### Target lattice parameter a of TiSi (Pnma): scan over share of Ti replaced by Mg

The question was at which share of Ti replaced by Mg the lattice parameter a of TiSi (Pnma) would come to 6.7444 Å, with a tolerance of 0.0200 Å. Calculations with LDA in VASP were used to answer it. Calculations were possible only at 0, 6.25, 12.5 and 25 %, so the search was restricted to these settings.

The first run, at 0 %, gave 6.4073 Å. The first result, obtained at the end of the available range, was too low. Only one direction was left to search, and 6.25 % was tried next. It gave 6.4648 Å.

That moved toward the target without reaching it, and we continued to 25 %, which gave 6.7324 Å. The value fell within the tolerance around the target of 6.7444 Å, which ended the search.